Which of the crystals that contain calcium has the wanted effective electron mass

We search 10 crystals that contain calcium for an effective electron mass of 0.493 mₑ, within 0.009 mₑ. Candidates are calculated one by one with r2SCAN in VASP 6.6.1. Earlier calculations give the minimum direct gap of each candidate:

```
candidate    structure  minimum direct gap (eV)
CaZrAl2O6       P4/mmm                      2.8
Ba2CaHf3O9       P-3m1                      4.4
CaZn3O4           R-3m                      2.3
Ca2SO           P4/mmm                      2.8
Ca2GeO4         I4/mmm                      4.4
SrCa2N2          P-3m1                      2.2
SrCaSn2O6         Imm2                      2.9
Ca8MgCdSe10       P3m1                      1.7
CaZrIn2O6          R32                      3.5
CaCdHg6S8        P-42m                      0.5
```

In crystals that contain calcium, a larger minimum direct gap tends to come with a larger effective electron mass. Earlier results show this, and it steers the next pick.

The first calculation, for CaCdHg6S8, gives an effective electron mass of 0.080 mₑ. That is too low. So we take a crystal with a larger minimum direct gap: CaZrIn2O6, at 3.5 eV. It gives 0.483 mₑ. This lies below the target. We move to a larger minimum direct gap and pick Ba2CaHf3O9 (4.4 eV). It gives 0.495 mₑ. This is the crystal we looked for.